## A survey of crystals that contain aluminium in search of a wanted band gap

The task is to pick, from 11 crystals that contain aluminium, a crystal with a band gap of 4.191 eV within 0.200 eV. We calculate the band gap with PBE+D3 in Quantum ESPRESSO 7.5, one candidate at a time. The crystal structures had been relaxed beforehand with PBE.

For each candidate, the mean atomic mass is known in advance, as listed here.

\begin{tabular}{lrr}
\hline
candidate & structure & mean atomic mass (u) \\
\hline
Al4GaInN6 & Pm & 31.38 \\
Al4In4SbAs7 & Pm & 75.84 \\
Al2O3 & R3m & 20.39 \\
Ga3AlAs4 & R3m & 66.98 \\
AlInO3 & R3c & 37.96 \\
Al2GaInO6 & R3 & 33.45 \\
AlInAg2 & Pmm2 & 89.39 \\
LuAl2GaO6 & R3 & 39.47 \\
Al2In3SbAs4 & R3m & 81.99 \\
AlB2P3 & P3m1 & 23.59 \\
Al2Ga2InAs5 & Imm2 & 68.28 \\
\hline
\end{tabular}

Since earlier results for crystals that contain aluminium show that a higher mean atomic mass mostly goes with a smaller band gap, this trend serves as a guide in the search.

A first calculation for Al4In4SbAs7 yields a band gap of 0.273 eV. Being below the target, this points to a lower mean atomic mass, so we try Al2O3 at 20.39 u. It yields 4.055 eV. The result agrees with 4.191 eV within the tolerance, so this is the crystal that was sought.